Calculations in GPAW with r2SCAN are used here. They should find the strain along [110] under uniaxial stress at which CsSnIBr2 (P4/mmm) reaches a uniaxial stress of -0.49 GPa, within 0.05 GPa. Each run must use one of the listed settings. These are -2, -1, +1 and +2 %.

The first run, at -1 %, gives -0.24 GPa.

Our value is too high. Because more stretching needs more tensile stress, the search moves toward -2 %. That run gives -0.49 GPa.

That is close enough to -0.49 GPa. The search stops after two runs.